Which biaxial strain in the (001) plane gives the wanted maximum zone-centre phonon frequency without LO shift for Ga (Cmce)

Target: a maximum zone-centre phonon frequency without LO shift of 252.5 cm⁻¹ for Ga (Cmce), within 0.8 cm⁻¹. The setting to vary is the biaxial strain in the (001) plane. All runs use PET-OMAD-S in UPET 0.3.1. Settings are fixed in advance. They are -4.5, -3, -1.5 and 0 %, and runs are possible at these only.

A first calculation at -1.5 % gives 242.7 cm⁻¹. That is too low. The direction is not yet known. A second run goes at -4.5 %. It gives 252.6 cm⁻¹. The target is met. The search ends here, after two runs.